### Matching a wanted maximum atomic spin moment within crystals that contain nickel

Which of 9 crystals that contain nickel has a maximum atomic spin moment of 3.20 μB, within 0.10 μB? To find out, I calculated the maximum atomic spin moment with rev-vdW-DF2 in VASP for one candidate after another. Before these calculations, the crystal structures were relaxed with PBEsol. Each candidate's density of states near the Fermi level is known from earlier calculations and is given in the following table.

```
candidate,DOS within 0.2 eV of the Fermi level (states/eV per atom)
MnGaNi2 (Heusler),0.7
Mn3NiN (P4/mmm),0.9
AlCoNiCu (P4mm),0.9
FeCoNi (P3m1),1.3
NiAg (R-3m),1.0
NiPt (P4/mmm),1.6
CoNiCuPt (Pmmm),1.4
Fe2CoNi3Pd2 (C2/m),0.8
MnCoNiPt (Pmmm),1.1
```

Among crystals that contain nickel, the earlier calculations mostly pair a higher density of states near the Fermi level with a smaller maximum atomic spin moment. I applied this rule only to crystals that contain nickel when choosing the next candidate.

First I calculated MnCoNiPt and got 2.83 μB. The result was below the target, so the next run was NiAg, with its lower density of states near the Fermi level of 1.0 states/eV per atom. It gave 0.29 μB. The result for NiAg moved away from the target, against the rule of thumb, so the density of states near the Fermi level is not all that counts here. I carried on with the search regardless. To bring the value up, I turned to a crystal with a lower density of states near the Fermi level. That was MnGaNi2, at 0.7 states/eV per atom, which gave 3.24 μB. MnGaNi2 gives 3.24 μB, close enough to 3.20 μB. In total I needed three runs.